The target is a volume per atom of 19.01 Å³, within 0.40 Å³, among 9 crystals of space group P3m1. Each candidate is calculated in turn with vdW-DF-C09, using SIESTA. For every candidate the mean atomic mass is already available:

```
candidate	mean atomic mass (u)
Al2InP2N	41
NiPtRuSi6	58
In5Ag9	110
Pt2TeSe3	126
TaNbP2	84
Ge3Te2Se	92
MgZn2O3	34
Ti2Se3S	61
In6AsP5	77
```

In earlier results for crystals of space group P3m1, crystals whose mean atomic mass is higher mostly had a larger volume per atom. The search follows this rule within the family.

Ge3Te2Se comes first. Its volume per atom is 25.93 Å³. With the result too high, Al2InP2N is chosen for its lower mean atomic mass of 41 u. It returns 18.88 Å³. That value meets the target of 19.01 Å³, so this crystal is the one looked for.